# Setting the Fermi velocity of Rh (fcc) by shear strain between [110] and [001]

I ran LDA in Elk to find the shear strain between [110] and [001] at which Rh (fcc) reaches a Fermi velocity of 5.992 ×10⁵ m/s. The tolerance was 0.010 ×10⁵ m/s. Before these calculations, the structures were relaxed with PBEsol. I can only run it at 0, +2.25, +4.5 and +6.75 %.

Starting at +4.5 %, I got 6.113 ×10⁵ m/s. That is too high. One run doesn't show which way to go, so I made a second one at +2.25 %. It gives 6.204 ×10⁵ m/s. Drawing a straight line through the last two points puts the target near +7.5 %. The nearest setting I can use is +6.75 %. It gives 5.988 ×10⁵ m/s. That result meets the target within the tolerance. No further runs are needed.